The biaxial strain in the (110) plane that gives MnFeNi9Pt (P4mm) a chosen mean nearest-neighbour distance

The task is to find a biaxial strain in the (110) plane for MnFeNi9Pt (P4mm). At that biaxial strain in the (110) plane, the mean nearest-neighbour distance should be 2.472 Å, within 0.002 Å. Calculations with PBEsol in VASP answer this. The settings at which a calculation may be performed are restricted to -2.4, -1.6, -0.8 and 0 %.

The search begins at -1.6 %. There the value is 2.444 Å.

So far the result was too low. It is known that stretching a crystal usually moves its atoms apart. That pointed to -0.8 % as the next setting. The run gave 2.457 Å.

Draw a straight line through the last two results. It meets the target near +0.12 %. The closest setting is 0 %, which gives 2.471 Å.

This result is within the tolerance. In total the search used three runs.